For AlGa2P3 (P3m1), runs with r2SCAN in GPAW search for the biaxial strain in the (0001) plane that brings the minimum direct gap to 2.485 eV, within 0.030 eV. At settings other than -1, 0, +1 and +2 %, no runs can be done.

With 0 % as the starting point, the value is 2.371 eV.

With the value below target and no direction yet known, a run at +2 % follows and yields 1.896 eV.

Wrong direction. Turning to the other side, a run at -1 % gives 2.488 eV.

The target of 2.485 eV is met within the tolerance, and the search is complete after three runs.